Search for the strain along [001] under uniaxial stress that gives TiAlRu (Amm2) a target density

At which strain along [001] under uniaxial stress does TiAlRu (Amm2) have a density of 6.399 g/cm³? A deviation of up to 0.007 g/cm³ is accepted. The search uses PET-OMAD-S calculations run in UPET. Runs are possible only at the following settings: -3, -1.5, 0, +1.5 and +3 %.

At 0 %, the first run gives 6.472 g/cm³.

The current value is too high. It is known that stretching a crystal usually lowers its density. The next setting is chosen on that basis. The run uses +1.5 %. It gives 6.436 g/cm³.

A linear estimate from the last two runs gives about +3.0 %. The closest setting available is +3 %. The run there gives 6.399 g/cm³.

This matches the target of 6.399 g/cm³ closely enough. The search ends.